This memo tracks a search: for Zn2GeSnN4 (Pc), what share of Zn replaced by Mg brings the band gap to 1.025 eV within 0.050 eV? Each run uses PBE in GPAW 26.7.0. Keep in mind that the calculations can only be done at 0, 25, 50, 75 and 100 %.

At 0 %, the first result is 0.722 eV.

Too low at the very first setting, which was already at the edge of the range. So the search can only continue on one side, and 25 % is the next stop. It returns 1.006 eV. Good enough: it is inside the tolerance band around 1.025 eV, so no further runs are needed.